The target is a minimum direct gap of 1.19 eV, with a tolerance of 0.08 eV. We compute candidates from 10 crystals that contain indium one after the other, using mBJ in VASP. We take the crystal structures as relaxed with LDA and do not relax them again. The candidates and their known mean atomic mass are:

| candidate | structure | mean atomic mass (u) |
|---|---|---|
| Al5InN6 | P3m1 | 28 |
| GaIn2N3 | P3m1 | 57 |
| Al5InN6 | P-3m1 | 28 |
| Y2Sc4InN7 | Cm | 41 |
| In4SbAs2P | Pm | 95 |
| GaIn3N4 | Cm | 59 |
| AlIn3N4 | Cm | 53 |
| Sc3In2N5 | Immm | 43 |
| InPb2SbO6 | P4/mmm | 75 |
| In3BN4 | Cm | 51 |

Among crystals that contain indium, a higher mean atomic mass has mostly gone together with a smaller minimum direct gap in earlier results, and the search makes use of this.

1. We begin with In4SbAs2P and find 0.56 eV.
2. To raise the result, we pick GaIn3N4, whose mean atomic mass is lower at 59 u. The calculation gives 1.20 eV.

This crystal matches the target of 1.19 eV, and the search stops after two runs.